**Searching films with (10-10) faces for a given ionisation energy**

Which of 11 films with (10-10) faces has an ionisation energy of 5.539 eV, within 0.050 eV? The ionisation energy is calculated with PBE in VASP 6.6.1, one candidate at a time. The crystal structures were relaxed beforehand with PBEsol. The table below gives the band gap of every candidate, taken from earlier calculations.

```
candidate       crystal structure                     film  band gap (eV)
HgS(10-10)                 P6_3mc                    3.6 Å            0.8
Sn3Se2S(10-10)              P-3m1                    7.2 Å            0.7
SiGe3(10-10)               P6_3mc          6.9 Å, H-capped            1.1
HgTe(10-10)              wurtzite                    4.0 Å            1.0
CdSe(10-10)              wurtzite                    3.7 Å            1.8
ZnSe(10-10)                     –  10 Å, Se at the surface            1.8
ZnTe(10-10)              wurtzite                   11.1 Å            1.7
LiBr(10-10)              wurtzite                   14.3 Å            4.9
CdS(10-10)               wurtzite                    7.2 Å            1.7
ScGaN2(10-10)                R-3m                    5.4 Å            0.9
ZnO(10-10)               wurtzite                    5.6 Å            1.3
```

The choice is guided by a trend seen in earlier results for films with (10-10) faces: where the band gap is larger, the ionisation energy is mostly higher.

For HgTe(10-10), chosen first, the result is 4.962 eV. Since the value falls short of the target, we turn to a crystal with a larger band gap, CdSe(10-10) (1.8 eV). Its result is 5.532 eV. This matches the target of 5.539 eV within the tolerance. The crystal sought has been found.